The question is at which biaxial strain in the (001) plane the density of SrTiMnSe4 (Imma) reaches 4.871 g/cm³, to within 0.010 g/cm³. Calculations with VASP 6.6.1 at the PBEsol level are used to answer it. Calculations are, however, available only at -3, -1.5, 0, +1.5 and +3 %, so the answer must be drawn from these settings alone.

A first calculation at +3 % produces 4.665 g/cm³. +1.5 % is the setting taken next. The reasoning is straightforward: the value is at present too low, and stretching a crystal usually lowers its density. At +1.5 % the calculation gives 4.730 g/cm³.

On a linear estimate, the target should be met at approximately -1.8 %. The closest setting on offer is -1.5 %, and there the result is 4.876 g/cm³. As this is within the tolerance of the target, the search is complete, having required three runs in all.

A complete record of the runs, in the order made, is given in the table below.

```json
[
  {"strain (%)": 3, "density (g/cm³)": 4.665},
  {"strain (%)": 1.5, "density (g/cm³)": 4.730},
  {"strain (%)": -1.5, "density (g/cm³)": 4.876}
]
```